## Tuning the volume per atom of Si2GeSn (Cm): a search over strain along [100] under uniaxial stress

The volume per atom of Si2GeSn (Cm) is calculated at several values of strain along [100] under uniaxial stress with LDA in GPAW, until it reaches 22.99 Å³ to within 0.02 Å³. Runs can be carried out at -3.6, -2.4, -1.2 and 0 %, and nowhere in between.

The initial calculation, at 0 %, returns 23.43 Å³. At this stage the result is too high. It is known that stretching a crystal usually gives it more volume, so the search moved to -1.2 %, which gave 23.29 Å³. A linear estimate from the last two runs puts the target at roughly -3.8 %. The closest setting available is -3.6 %, and it gives 23.00 Å³. As this is within the tolerance around the target, the search ends.